At what share of K replaced by Rb does the band gap of KNbO3 (R3m) reach 3.36 eV, to within 0.02 eV? This question is addressed here by calculations with MVS in VASP. The geometries were not optimised in this step, having previously been relaxed with HSE06. The set of settings at which calculations were possible is limited to 0, 33.3, 66.7 and 100 %.

The first calculation, at 66.7 %, gives 3.26 eV. The value lies below the target. To establish the direction in which to proceed, a second run is made at 0 %, with the result 3.05 eV. A linear estimate from the last two runs places the target near 98 %. The closest setting that can be used is 100 %, and there the value is 3.36 eV. This value meets the target of 3.36 eV within the tolerance, so no further runs are required.

The complete sequence of runs is given in the table that follows, beginning with the earliest.

```
share replaced (%)	band gap (eV)
66.7	3.26
0	3.05
100	3.36
```